**A search of crystals that contain selenium by volume per atom**

Which of 11 crystals that contain selenium has a volume per atom of 20.401 Å³, within 0.500 Å³? To find out, I calculated the volume per atom for one candidate at a time. I used r2SCAN in VASP. Each candidate has a known mean atomic mass. These values are given below.

```
candidate   structure  mean atomic mass (u)
Cu2GeSe3         Imm2                  72.8
Sb4Se3           R-3m                 103.4
Hg7Se3S4          R3m                 126.4
YSe          wurtzite                  83.9
WSe3           P6/mmm                 105.2
Cd3PbSe2S2     I4/mmm                  95.8
ZnSnTeSe           Pm                  97.7
Ti5Se2S2         C2/m                  51.3
ZrHfSe2S2          P1                  82.0
Cd6Te3Se2S         Cm                 103.9
Zn4SeS3         P-43m                  54.6
```

We use a trend to guide the search. For crystals that contain selenium, earlier results link a higher mean atomic mass to a larger volume per atom in most cases.

The first candidate is Ti5Se2S2. Its volume per atom comes out as 17.279 Å³.

This is too low. The next choice is Cu2GeSe3, which has a higher mean atomic mass of 72.8 u. Its result is 21.580 Å³.

The last result is above the target. So I looked for a lower mean atomic mass. Zn4SeS3 has a mean atomic mass of 54.6 u and gives 20.315 Å³.

This crystal meets the target. No further candidates need to be checked.